The task: among 14 crystals that contain boron, find one with a mean nearest-neighbour distance of 1.9099 Å, within 0.0200 Å. Each candidate is calculated in turn with PBEsol in VASP 6.6.1. For every candidate, the mean atomic mass is known in advance:

| candidate | structure | mean atomic mass (u) |
|---|---|---|
| NbMnB4 | Pmmm | 31.8 |
| GaBN2 | P3m1 | 27.1 |
| B6PN5 | Cm | 13.8 |
| FePtB | Ima2 | 87.2 |
| B2SbP3 | Cmcm | 39.4 |
| ScBN2 | P-4m2 | 20.9 |
| AlB4Sb4N | R3m | 57.1 |
| Ta3B3N8 | P-6 | 49.1 |
| B4SbAs3 | Cm | 48.7 |
| Al5BN6 | R3 | 19.1 |
| KMgBO3 | P6_3/mmc | 20.4 |
| InAg2BSe4 | I-4 | 82.2 |
| Co2PdB | Pnma | 58.8 |
| B6Sb5P | P31m | 58.7 |

The choice is guided by earlier results. In crystals that contain boron, a higher mean atomic mass mostly comes with a larger mean nearest-neighbour distance.

We start with Al5BN6. The result is 1.7599 Å. The value is below the target. Next is NbMnB4, with a higher mean atomic mass of 31.8 u. It gives 1.9218 Å. This is within the tolerance. It is the crystal we were looking for.